Which of 11 films that contain germanium has an ionisation energy of 8.959 eV, within 0.200 eV? We calculate the ionisation energy candidate by candidate with HSE06@PBE in GPAW. Before these calculations, we relax the crystal structures with PBE.

The following table gives the band gap of the candidates, as obtained in earlier calculations.

| candidate | crystal structure | film | band gap (eV) |
|---|---|---|---|
| MgGeN2(11-20) | P3m1 | 6.5 Å | 2.148 |
| Si3GeO8(001) | Immm | 9.2 Å | 3.959 |
| Si4GeSn(100) | Imm2 | 4.0 Å, H-capped | 2.260 |
| K2Au2GeSe4(001) | Fddd | 11.8 Å | 2.334 |
| HfGeO4(100) | Cmmm | 16.5 Å | 2.561 |
| Li2WGeO6(11-20) | R-3 | 10.1 Å | 3.945 |
| BaGeF6(11-20) | R-3m | 3.7 Å | 8.152 |
| GeSnN2(010) | Ima2 | 11.7 Å | 1.251 |
| Si3Ge(11-20) | R3m | 3.9 Å, H-capped | 2.838 |
| Ge2SnTeSe2(11-20) | P3m1 | 8.3 Å | 1.173 |
| SiGeN2O(010) | Cc | 5.7 Å | 3.283 |

Earlier results indicate that, among films that contain germanium, the ionisation energy is mostly higher when the band gap is larger. We let this guide the search. We begin with Li2WGeO6(11-20) and find 7.915 eV. To raise the result, we pick Si3GeO8(001), whose band gap is larger at 3.959 eV. The calculation gives 8.865 eV. This crystal matches the target of 8.959 eV, and the search stops after two runs.